On the choice of shear strain between [100] and [001] that gives Si5Ge (Imm2) a desired band gap

This section follows a search for the shear strain between [100] and [001] that gives Si5Ge (Imm2) a band gap of 0.65 eV, within 0.01 eV, the band gap being calculated with PBE in CP2K 2026.2. Runs are possible at no settings other than 0, +1.2, +2.4 and +3.6 %, so the question can be answered only to within the spacing of this set.

The search opens with a run at 0 %, which gives 0.70 eV.
The search began at an end of the available settings, where the result proved too high. With every remaining option on the opposite side, the natural next step was +2.4 %, and it produced 0.59 eV.
A straight line through the last two runs reaches the target at about +1.1 %. The nearest available setting is +1.2 %, which gives 0.65 eV.
The result falls within the tolerance of the target, and the search is complete after three runs.